Calculations with PBEsol in GPAW are used to find a share of Ti replaced by Sn for Ti3GeO8 (R3m). At that setting, the lattice parameter c should equal 29.5808 Å within 0.0600 Å. The choice of setting is limited. A run can be made at 0, 33.3, 66.7 and 100 % only.

At 33.3 %, the starting point, the value is 29.1391 Å.

So far the value is too low. To learn which way to go, we calculate at 0 % as well. This gives 28.7060 Å.

Drawing a straight line through the last two points, we expect the target near 67 %. The run at 66.7 %, the nearest setting, gives 29.5669 Å.

That value falls within the tolerance, and the search stops here.